# Reaching a target Fermi velocity in InAgAu2 (Pmm2) by adjusting the shear strain between [001] and [100]

Which shear strain between [001] and [100] gives InAgAu2 (Pmm2) a Fermi velocity of 11.50 ×10⁵ m/s, within 0.01 ×10⁵ m/s? Calculations with PBEsol, carried out in VASP, settle this. Calculations are available only at 0, +1.2, +2.4 and +3.6 %.

The first setting tried is 0 %. It gives 11.53 ×10⁵ m/s. The first run used an extreme setting, and its value was too high. Only settings on one side therefore remain. The next run uses +1.2 %. It gives 11.52 ×10⁵ m/s. A straight line through the last two runs reaches the target at about +3.6 %. The nearest available setting is +3.6 %, which gives 11.41 ×10⁵ m/s. The target is enclosed by the runs at +1.2 % and +3.6 %. The setting +2.4 % lies between these and is tried next. It yields 11.46 ×10⁵ m/s. The settings +1.2 % and +2.4 % are neighbours, and their results enclose the target of 11.50 ×10⁵ m/s. Both fall outside the tolerance. Of the two, +1.2 % is closer, with 11.52 ×10⁵ m/s. The target would be reached at about +1.6 % on a straight line between them.